This entry records the search for the strain along [100] under uniaxial stress at which the volume per atom of HfTiSi4 (Amm2) reaches 14.822 Å³, within 0.009 Å³. Each run is a PET-OMAD-S calculation performed in UPET. Calculations are available only at the following settings: -1.5, -0.75, 0, +0.75 and +1.5 %.

A first calculation at 0 % returns 14.912 Å³. So far the result is too high. It is known that stretching a crystal usually gives it more volume. The search therefore moves to −0.75 %, which yields 14.864 Å³. A linear estimate based on the last two results places the target near −1.41 %. The closest setting that can be used is −1.5 %, and it yields 14.822 Å³. The deviation from the target is within the tolerance, and the search stops here.